This search looks for the biaxial strain in the (001) plane that gives Si (Ia-3) a volume per atom of 18.04 Å³, within 0.06 Å³. All runs use LDA in CP2K 2026.2. Runs can only be done at the following settings: -1.5, 0, +1.5 and +3 %.

The first result, at 0 %, is 17.63 Å³. The value so far is too low. Since stretching a crystal usually gives it more volume, the next setting to try is +1.5 %, and it gives 18.04 Å³. That lands within the tolerance, so we are done after two runs.